Target: an effective hole mass of 0.511 mₑ ± 0.020 mₑ, among 8 crystals of four elements. Each effective hole mass is calculated individually with MS-B86bl in VASP 6.6.1. The table lists the band gap of each candidate, taken from earlier calculations.

| candidate | band gap (eV) |
|---|---|
| Ga2Cu2Se3S (C2) | 0.4 |
| Ga2InAsP2 (I-4m2) | 0.9 |
| Ga2Cu2SeS3 (C2) | 0.8 |
| YInCO (P6_3mc) | 1.2 |
| YAlCO (P6_3mc) | 1.6 |
| YGaCO (P6_3mc) | 1.8 |
| YScCO (P6_3mc) | 1.5 |
| GaCuSeS (Cc) | 0.6 |

Previous results for crystals of four elements show band gap and effective hole mass rising together in most cases, with a larger band gap usually paired with a larger effective hole mass. This guides the selection. The first candidate is Ga2Cu2SeS3, with an effective hole mass of 0.357 mₑ. Below the target, so the search turns to a larger band gap. Ga2InAsP2, at 0.9 eV, yields 0.149 mₑ. For Ga2InAsP2, the result moved the wrong way. The band gap is evidently not the only factor. Since the value is too low, we choose YScCO, whose band gap is larger at 1.5 eV. The result is 1.137 mₑ. The last two results, on a straight line, reach the target at a band gap of about 1.1 eV. We take YInCO (1.2 eV), the nearest remaining, and get 0.512 mₑ. With this result, the sought crystal is found and the search is complete.